**Which of the crystals of space group C2 has the linear thermal expansion coefficient at 300 K we want**

Here is how I searched the 8 crystals of space group C2 for one with a linear thermal expansion coefficient at 300 K of 21.8 ×10⁻⁶/K, to within 0.3 ×10⁻⁶/K. Each linear thermal expansion coefficient at 300 K was calculated separately with PBEsol in VASP.

Each candidate's formation energy was already available from earlier calculations, and the table below lists them.

\begin{tabular}{lr}
\hline
candidate & formation energy (eV/atom) \\
\hline
Ta3NbP4 & -1.042 \\
Ta4AsP3 & -0.902 \\
LaYNb2O8 & -3.272 \\
TeSe5 & -0.004 \\
ScInSi2O7 & -2.808 \\
YScSi2O7 & -3.309 \\
TaNb3P4 & -1.085 \\
Ta4As3P & -0.692 \\
\hline
\end{tabular}

In earlier results for crystals of space group C2, the ones with a higher formation energy mostly have a larger linear thermal expansion coefficient at 300 K too, so I picked candidates with that in mind.

I started with YScSi2O7, whose linear thermal expansion coefficient at 300 K came out at 1.9 ×10⁻⁶/K.

That is too low, so next I took a crystal with a higher formation energy: TeSe5, whose formation energy is -0.004 eV/atom. It gave 21.8 ×10⁻⁶/K.

This is therefore the crystal the search was meant to find, reached after two runs.